The search seeks, among 16 crystals that contain indium, one with a formation energy of -1.537 eV/atom to within 0.060 eV/atom, calculating each candidate in turn with PBEsol in GPAW.

Known values of mean atomic mass for the candidates are as follows.

<table>
<tr><th>candidate</th><th>mean atomic mass (u)</th></tr>
<tr><td>YSc3InN5 (Cmmm)</td><td>41</td></tr>
<tr><td>InSb (I-4m2)</td><td>118</td></tr>
<tr><td>InAg9Sn2 (P2)</td><td>110</td></tr>
<tr><td>Ga3InAsP3 (Amm2)</td><td>61</td></tr>
<tr><td>AgInTe2 (I-42d)</td><td>119</td></tr>
<tr><td>In2BiF (P4/nmm)</td><td>114</td></tr>
<tr><td>InCuAsCl (R3m)</td><td>72</td></tr>
<tr><td>InAu2Sb3 (P3m1)</td><td>146</td></tr>
<tr><td>RbInCu2O4 (Amm2)</td><td>49</td></tr>
<tr><td>InBSF4 (F-43m)</td><td>33</td></tr>
<tr><td>TaInSe2S2 (P2_1/c)</td><td>86</td></tr>
<tr><td>AlIn2PN2 (Cm)</td><td>53</td></tr>
<tr><td>ZrHfInC (P-6m2)</td><td>99</td></tr>
<tr><td>Y3InN (Pm-3m)</td><td>79</td></tr>
<tr><td>AlGa2In2Sb5 (P1)</td><td>100</td></tr>
<tr><td>In2AgAu4Sn (Pmm2)</td><td>156</td></tr>
</table>

Earlier results for crystals that contain indium show that those with a higher mean atomic mass mostly have a higher formation energy, which guides the choice of candidates.

The first calculation, of Y3InN, yields -1.141 eV/atom. The value is too high. AlIn2PN2 is calculated next, because its mean atomic mass of 53 u is lower. The result is -0.254 eV/atom. The value for AlIn2PN2 runs against the expected trend, and mean atomic mass alone does not determine the outcome. To lower the result, InBSF4, with a lower mean atomic mass of 33 u, is calculated next: -1.864 eV/atom. The last two results, joined by a straight line, point to a mean atomic mass near 37 u. Among those left, YSc3InN5 at 41 u is closest, and it gives -1.515 eV/atom. The search ends here, as this crystal fulfils the requirement.